Selecting among films with (110) faces by ionisation energy

The question is which of 12 films with (110) faces has an ionisation energy of 6.5 eV, within 0.1 eV. The ionisation energy is calculated with PBE0@PBE in GPAW, one candidate at a time. Structural relaxation preceded these calculations and used PBE. Earlier calculations provide the band gap of all candidates, as summarized below.

```
candidate,crystal structure,film,band gap (eV)
Na2HgO2(110),I4/mmm,9.8 Å,4.2
SiC(110),zinc blende,"4.7 Å, H-capped",4.4
GaAs(110),zinc blende,8.1 Å,2.3
CdS(110),zinc blende,18.8 Å,2.9
HfGeTe4(110),Cmc2_1,7.7 Å,1.6
AgPS3(110),C2/m,22.6 Å,3.3
KI(110),CsCl type,15.4 Å,4.7
Cd2As2O7(110),C2/m,11.1 Å,4.3
SrCa2Br2F4(110),–,"10 Å, Br at the surface",6.2
SrS(110),rock salt,8.6 Å,3.9
InAs(110),–,"13 Å, As at the surface",1.5
SiO2(110),I-42d,7.1 Å,6.2
```

Earlier results show a trend among films with (110) faces: the band gap and the ionisation energy mostly rise together, so a larger band gap points to a higher ionisation energy. The candidates are chosen accordingly.

The first candidate is SrCa2Br2F4(110), with an ionisation energy of 8.8 eV.

The next candidate, Na2HgO2(110), has a smaller band gap of 4.2 eV, chosen because the last result was too high. Its result is 6.5 eV.

With this result the crystal sought is found, and no further candidates are examined.